At which share of Se replaced by Te does the density of states near the Fermi level of HfSn2Se6 (single layer) come to 0.293 states/eV per atom, within 0.010 states/eV per atom? This is determined with LDA in GPAW. The crystal structures had been relaxed beforehand with PBEsol. No settings other than 16.7, 50, 83.3 and 100 % were considered in the runs.

The search is started at 83.3 %, which gives 0.356 states/eV per atom. With the value too high and only one run available, the direction is unknown. A second run is therefore made at 50 %, giving 0.294 states/eV per atom. The target of 0.293 states/eV per atom is met at 50 %, with 0.294 states/eV per atom, after two runs.